### Picking out one of the crystals that contain sulfur by its longitudinal speed of sound

The aim is to find, among 11 crystals that contain sulfur, a crystal whose longitudinal speed of sound is 3.34 km/s to within 0.10 km/s. Each candidate is calculated in turn with PET-OMAD-S using UPET 0.3.1. The table below lists the volume per atom for each candidate, taken from earlier calculations.

| candidate | structure | volume per atom (Å³) |
|---|---|---|
| GaAgHg2S4 | Pmn2_1 | 23.061 |
| MgZn3S4 | P-43m | 20.020 |
| Cd4Te3S | Cm | 31.679 |
| Zn2CdHgSe2S2 | P3m1 | 23.642 |
| Al2Ag2Se3S | C2 | 23.081 |
| Zr2Hf2Si4SeS3 | I4mm | 16.739 |
| NaSrLiGeS4 | I-4 | 21.666 |
| SnPb2S3 | P-3m1 | 25.006 |
| CuBS2 | I-42d | 13.753 |
| Mg2ZnCuS4 | P4mm | 16.140 |
| SiS2 | Cc | 22.932 |

For crystals that contain sulfur, earlier results show that the longitudinal speed of sound is mostly lower where the volume per atom is larger, so the search follows that trend.

GaAgHg2S4 was calculated first and gives a longitudinal speed of sound of 3.68 km/s. As the result lies above the target, the search continues with SnPb2S3, where the volume per atom is larger at 25.006 Å³, and obtains 3.53 km/s. The result is too high, so a crystal whose volume per atom is larger comes next. That is Cd4Te3S (31.679 Å³), which gives 3.29 km/s. This is the one we were after, which ends the search after three runs.